The change in volume per atom of SrO (rock salt) depends on the pressure. Target: -12.2 %, tolerance 0.4 %. Each run is an AM05 calculation in Quantum ESPRESSO. Results can be obtained only for 4, 8, 12 and 16 GPa.

Run 1 at 8 GPa gives -7.2 %. Too high, and one point cannot show the trend. Second run at 4 GPa: -4.0 %.

By a straight line through the last two results, the target lies at about 14.2 GPa. Closest setting: 16 GPa. It gives -12.3 %. The result is close enough to -12.2 %. The search ends here, after three runs.

All runs are listed below in the order they were made.

| pressure (GPa) | change in volume (%) |
|---|---|
| 8 | -7.2 |
| 4 | -4.0 |
| 16 | -12.3 |